### Screening films that contain rubidium for a target ionisation energy

This search goes through 13 films that contain rubidium one at a time, calculating the ionisation energy with PBEsol in VASP 6.6.1, until one reaches 5.05 eV within 0.10 eV.

The table below gives the band gap of every candidate, taken from earlier calculations.

```
candidate         crystal structure                    film  band gap (eV)
CsRbPt3S4(110)                 Fmm2                   5.5 Å           0.30
Rb3Sb(0001)                P6_3/mmc                   5.6 Å           0.35
RbAuO2(100)                    Cmcm                   9.4 Å           1.08
Rb4PdPtC4(010)                 C2/m                   8.0 Å           0.77
RbK2In3Te6(101)                   –   8 Å, K at the surface           1.36
RbLiS(100)                   P4/nmm                   8.7 Å           2.20
RbZnBr3(10-10)             P6_3/mmc                   6.4 Å           3.36
RbBSe3(010)                  P2_1/c                  12.3 Å           1.67
RbBa2PCl2(11-20)              P-6m2                   6.7 Å           0.43
RbAsC2N2(100)                     –  9 Å, As at the surface           2.30
Cs2RbKS6(010)                    Cm                  15.3 Å           1.39
Rb2CaH4(001)                 I4/mmm                  14.6 Å           3.01
RbLiSe(100)                  P4/nmm                  16.0 Å           2.12
```

For films that contain rubidium, earlier data show a higher ionisation energy mostly accompanying a larger band gap. That trend informs which candidate comes next.

The first candidate is Rb4PdPtC4(010), and its ionisation energy comes out as 2.59 eV. As the result is below the target, the next candidate should have a larger band gap. RbZnBr3(10-10), at 3.36 eV, comes out at 5.61 eV. A straight line through the last two results puts the target at a band gap of about 2.88 eV. Of those left, Rb2CaH4(001) (3.01 eV) is nearest, and it gives 4.02 eV. Search closed without a match. On the results so far and the rule guiding the search, the crystal sought should have a band gap between 3.01 eV and 3.36 eV, but none of the untried candidates falls in that range. The nearest result was that of RbZnBr3(10-10), at 5.61 eV.